**The search for a given minimum optical phonon frequency among crystals of space group Pm**

This section searches 9 crystals of space group Pm for one whose minimum optical phonon frequency equals 193.03 cm⁻¹, allowing a deviation of 4.00 cm⁻¹. Each candidate is calculated separately in UPET with PET-OMat-S. For each candidate, the bulk modulus has been determined in previous calculations, as summarised in the table below.

```
candidate    bulk modulus (GPa)
Ce2Br3Cl3                 26.49
CrMo3CN3                 341.65
VNi3Si3Ge                138.97
PdIr3Si3Ge               183.04
CoPd2PtSi4               159.93
Co3PdSi3Ge               168.00
Hf2TiVO8                  90.12
Ti3Co2Pt2Si              176.92
Cs3KAg2Sb2                13.35
```

As earlier results for crystals of space group Pm show, those with a higher bulk modulus mostly have a higher minimum optical phonon frequency as well, and this relationship informs the order in which candidates are examined. For Cs3KAg2Sb2, the first crystal considered, the minimum optical phonon frequency comes out as 33.77 cm⁻¹. To raise the result, a candidate with a higher bulk modulus is selected, namely CrMo3CN3 (341.65 GPa). It yields 190.46 cm⁻¹. The deviation from the target lies within the tolerance. This crystal is accordingly the one sought, found after two runs.